Search over biaxial strain in the (0001) plane for a set density in LaHg2 (P6/mmm)

This entry looks for the biaxial strain in the (0001) plane at which LaHg2 (P6/mmm) has a density of 11.736 g/cm³, within 0.007 g/cm³. The runs use PBEsol in CP2K 2026.2. Only -3, -2, -1 and 0 % can be used as settings.

The first calculation is done at 0 %. It gives 11.643 g/cm³.

A value that is too low calls for a change of setting. It is known that stretching a crystal usually lowers its density. This points to -2 %. With -2 %, the value is 11.738 g/cm³.

The result meets the target within the tolerance. No further runs are needed.